## What strain along [001] under uniaxial stress gives NiRuSi2 (P2_1) the mean nearest-neighbour distance we want?

We want the strain along [001] under uniaxial stress at which NiRuSi2 (P2_1) has a mean nearest-neighbour distance of 2.353 Å, to within 0.001 Å, and we find it with MACE-MPA-0 calculations in MACE. The possible settings are -3, -2, -1 and 0 %. Runs at other values are not an option.

The first run, at 0 %, gives 2.358 Å.

The value so far is too high. Since stretching a crystal usually moves its atoms apart, the next setting to try is −1 %, which gives 2.353 Å. With this result inside the tolerance, the search is complete after two runs.